**Finding the pressure that gives SiGe2Sn (P3m1) the density we want**

We want the pressure at which the density of SiGe2Sn (P3m1) reaches 4.82 g/cm³, within 0.02 g/cm³, and we find it with PBE calculations in GPAW. The settings we can actually compute are 0, 1.5, 3 and 6 GPa, and that is the full list.

We begin with 0 GPa, which gives 4.71 g/cm³. Right now we are too low. Here the physics helps: pressure raises the density. That points us to 1.5 GPa, which gives 4.82 g/cm³. That falls inside the tolerance around the target, and we are done after two runs.